The question considered here is at which pressure the volume per atom of Zr3HfSe8 (P-43m) reaches 22.673 Å³, to within 0.020 Å³. It is answered by calculations with PBEsol in ABINIT. The available settings are restricted to 0, 0.5, 1 and 2 GPa, and no intermediate values can be computed.

The initial run is made at 0 GPa. It gives 23.147 Å³. The value obtained so far is too high. Since pressure lowers the volume per atom, the next run is made at 0.5 GPa, which gives 23.021 Å³. A straight line through the last two runs reaches the target at about 1.88 GPa. The nearest available setting is 2 GPa, which gives 22.660 Å³. This result agrees with the target of 22.673 Å³ within the tolerance, and the search ends after three runs.